Reaching a target band gap for SnO2 (rutile) by adjusting the pressure

Here is our question. At which pressure does the band gap of SnO2 (rutile) reach 2.369 eV, within 0.030 eV? We answer it with LAK calculations in VASP. Keep in mind that only a few settings are available. They are 0, 4, 8 and 12 GPa.

The first run is at 12 GPa. It gives 2.565 eV. The first run sat at one end of the range of settings, and its result came out too high. That leaves settings on one side only. The next run, at 4 GPa, gives 2.151 eV.

Draw a straight line through the last two runs. It reaches the target at about 8.2 GPa. The nearest available setting is 8 GPa, which gives 2.363 eV. This result is within the tolerance. No more runs are needed.